Finding the biaxial strain in the (0001) plane that gives Zr3Hf2TiN6 (P3m1) its target density

We want the biaxial strain in the (0001) plane at which the density of Zr3Hf2TiN6 (P3m1) comes to 9.71 g/cm³, give or take 0.03 g/cm³. Calculations with PBEsol in VASP 6.6.1 should tell us. For this study, runs are limited to -3.6, -2.4, -1.2 and 0 %, with nothing in between.

First up is 0 %, giving 9.38 g/cm³. So far the result is too low. We know that stretching a crystal usually lowers its density, so that points to −1.2 % as the next setting. It gives 9.51 g/cm³. From the last two runs, a linear estimate lands at about −3.0 %. The closest setting we can use is −3.6 %. Result: 9.79 g/cm³. A straight line through the last two runs reaches the target at about −2.9 %. The nearest available setting is −2.4 %, which gives 9.65 g/cm³. Neither −3.6 % nor −2.4 % gets within the tolerance, although the target of 9.71 g/cm³ lies between their results. The closer of the two is −2.4 % (9.65 g/cm³). Drawing a straight line between them, the target would be reached at roughly −2.9 %.